## Finding the biaxial strain in the (0001) plane that gives CrAgTeSe (R3m) a chosen mean nearest-neighbour distance

Using PBEsol in SIESTA, I searched for the biaxial strain in the (0001) plane at which CrAgTeSe (R3m) has a mean nearest-neighbour distance of 2.4670 Å, with a tolerance of 0.0007 Å. For this part of the report, the only settings that could be modelled were -3, -1.5, 0 and +1.5 %.

The first run, at 0 %, gives 2.4721 Å.

It is known that stretching a crystal usually moves its atoms apart. As the result up to this point was too high, this pointed towards -1.5 %, which gave 2.4667 Å.

Since this is within the tolerance, the search stopped at this point, having taken two runs.